At which share of In replaced by Y does the lattice parameter a of In2O3 (R-3c) reach 5.519 Å, within 0.010 Å? This is answered with PBEsol calculations in the unnamed code. The accessible settings are limited to 0, 25, 50, 75 and 100 %, and no intermediate values can be run.

The first run, at 100 %, gives 5.753 Å. With the first run at the end of the available range and its result too high, all remaining candidates lie on one side. 50 % is tried next and gives 5.631 Å. From a linear estimate through the last two runs, the target lies near 4 %. The run at 0 %, the closest available, gives 5.513 Å. This is within the tolerance of the target, and the search ends.